**Finding the share of Ir replaced by Pt that gives NiIr4 (R-3m) a chosen lattice parameter a**

For NiIr4 (R-3m), the lattice parameter a depends on the share of Ir replaced by Pt. The search seeks a lattice parameter a of 4.703 Å, within 0.005 Å. The calculations use SevenNet 0.13.0 with SevenNet-l3i5. The possible settings are 0, 37.5, 50, 87.5 and 100 %. Values between them were not calculated.

The first run is made at 50 %. The result is 4.777 Å. This exceeds the target. A second run is needed to find the direction. At 37.5 %, the value is 4.749 Å. A linear estimate from the last two runs puts the target near 17 %. The closest setting is 0 %, which gives 4.702 Å. The search ends at 0 %. The value there is 4.702 Å, which meets the target.